PET-MAD-S 1.6 calculations in UPET 0.3.1 are used to find, among 13 crystals that contain niobium, one with a shear modulus of 43.64 GPa. A result within 5.00 GPa counts as a match. Candidates are calculated one by one.

Below is the volume per atom for every candidate. These values were calculated earlier.

```
candidate   structure  volume per atom (Å³)
HfTi2NbN4        P4mm                10.491
Ta2NbW5        I4/mmm                16.648
HfNb3N4          Pmm2                10.871
TaNb6C7         P-6m2                11.659
TaNb5N6            Cm                10.912
ZrHfNbN3         P3m1                11.559
TaNb3P4            C2                15.920
Y2Nb2SeSN4      P-6m2                15.295
TaNbS2F4       P4/mmm                19.424
TiNb2C3         P-3m1                10.928
Nb4P3C           P3m1                14.880
NbW2Mo2          Fmmm                16.301
Zr2Nb2C3N        R-3m                12.017
```

The choice is guided by earlier results for crystals that contain niobium. In these, a larger volume per atom mostly comes with a lower shear modulus.

First candidate: Zr2Nb2C3N, with a shear modulus of 146.36 GPa. Too high. Ta2NbW5 is chosen next for its larger volume per atom of 16.648 Å³. The result is 83.75 GPa. Above the target. The search turns to TaNbS2F4, whose volume per atom is 19.424 Å³, a larger value. Its result is 42.45 GPa. The crystal meets the target. No further candidates are needed.